Search log for GaAl3As4 (P2/m): which biaxial strain in the (100) plane gives a mean nearest-neighbour distance of 2.642 Å, with a tolerance of 0.001 Å? Each point is a SevenNet-l3i5 calculation in SevenNet. Runs can be done at -1, 0, +1 and +2 % only.

A first run is made at 0 % and gives 2.634 Å. Because stretching a crystal usually moves its atoms apart, a value that is too low means stepping toward +1 %. Result: 2.642 Å. Close enough to 2.642 Å. Done after two runs.